Finding the pressure that gives Mg2Sn (antifluorite) a chosen volume per atom

The question here is at which pressure the volume per atom of Mg2Sn (antifluorite) reaches 25.932 Å³, within 0.050 Å³. We answer it with MACE-MPA-0 calculations in MACE. The available settings are limited to 0, 0.5, 1 and 2 GPa.

At 1 GPa, the first calculation yields 25.358 Å³. Our current value is too low, and pressure lowers the volume per atom. The search therefore moves to 0.5 GPa, which gives 25.625 Å³.

From a straight line through the previous two runs, the estimate is about −0.07 GPa. The next run is at 0 GPa, as near to it as we can get, giving 25.908 Å³. The result falls within the tolerance, so the search is finished after three runs.